For AlInAs2 (P-4m2), I searched for the pressure that sets its lattice parameter a to 4.1022 Å, within 0.0070 Å, using LAK in VASP 6.6.1. The settings available to me were limited to 0, 2, 4, 6 and 8 GPa.

At 8 GPa, the result is 4.0703 Å. So far the value was too low. It is well established that pressure usually shortens the lattice parameters, so the next setting to try was 4 GPa, and it gave 4.1356 Å.

Fitting a straight line to the last two runs points to about 6.0 GPa. The nearest setting, 6 GPa, gives 4.1018 Å. This falls within the tolerance, and I stopped there.